One candidate at a time, HSE06@PBE calculations in GPAW give the band gap of 10 crystals that contain selenium, with the aim of reaching 0.8 eV within 0.1 eV. Before these calculations, the structures were relaxed with PBE. For every candidate, the mean atomic mass is known in advance. The values are as follows.

```
candidate          mean atomic mass (u)
Zn2CdSe3 (P3m1)                   80.01
Cs4Ga3BSe12 (P1)                  84.96
ZrHfSe4 (Pmmn)                    97.60
BiSb3Te4Se2 (Cm)                 124.26
Zn3CdTeSe3 (Pmm2)                 84.13
Mg3Se2S (P-6m2)                   43.82
Zn3TeSe2 (Imm2)                   80.28
Cd4TeSe2S (Pmm2)                  95.91
ZnCd2SeS2 (Imm2)                  72.22
Zn5Te2SeS2 (Imm2)                 72.52
```

Since earlier results for crystals that contain selenium show that those with a higher mean atomic mass mostly have a smaller band gap, the mean atomic mass of each candidate offered a guide to where its band gap would lie.

The first candidate is Cs4Ga3BSe12, and its band gap comes out as 2.6 eV. The result lies above the target. The next candidate therefore has a higher mean atomic mass: BiSb3Te4Se2, at 124.26 u, which gives 0.9 eV. The crystal therefore meets the condition, and no further candidates need to be checked.